Among 10 crystals that contain indium, find one with a minimum direct gap of 1.36 eV (tolerance 0.05 eV). Calculations: PBE+D3(BJ) in VASP 6.6.1, one candidate per run.

Each candidate's formation energy, from earlier calculations:

\begin{tabular}{lr}
\hline
candidate & formation energy (eV/atom) \\
\hline
AlGa2InTe4 (P3m1) & -0.279 \\
AlGa2InSe4 (P3m1) & -0.546 \\
LiInBr4 (P3m1) & -0.999 \\
LiInNCl (R3m) & -0.724 \\
InH4NF4 (I4/mcm) & -1.554 \\
Ga7InTe8 (P3m1) & -0.292 \\
In8Te3Se3S2 (P3m1) & -0.398 \\
InBi2SbS6 (R3m) & -0.477 \\
AlGa2InS4 (P3m1) & -0.717 \\
Ga7InS8 (P3m1) & -0.693 \\
\hline
\end{tabular}

The choice uses a trend from earlier results for crystals that contain indium: where the formation energy is higher, the minimum direct gap is mostly smaller.

1. First up: InH4NF4, giving 4.06 eV.
2. Since the value is too high, the next candidate is Ga7InS8, whose formation energy is higher (-0.693 eV/atom). Result: 1.34 eV.

It matches 1.36 eV, which ends the search after two runs.